Which share of Sn replaced by Al brings the lattice parameter a of V3Sn (Pm-3n) to 4.86 Å, within 0.01 Å? SevenNet-l3i5 calculations in SevenNet are made at several settings to find out. The available settings are limited to 0, 25, 50, 75 and 100 %.

A first calculation at 100 % yields 4.81 Å.

Run one, at the end of the available range, fell short of the target. This left settings on a single side only. The next choice was 50 %, with a result of 4.90 Å.

A straight line through the last two runs reaches the target at about 72 %. The nearest available setting, 75 %, gives 4.86 Å.

The value is close enough to the target, so no further run is needed. The search took three runs.

Below, each run appears in the order in which it was made.

```
share replaced (%)	a (Å)
100	4.81
50	4.90
75	4.86
```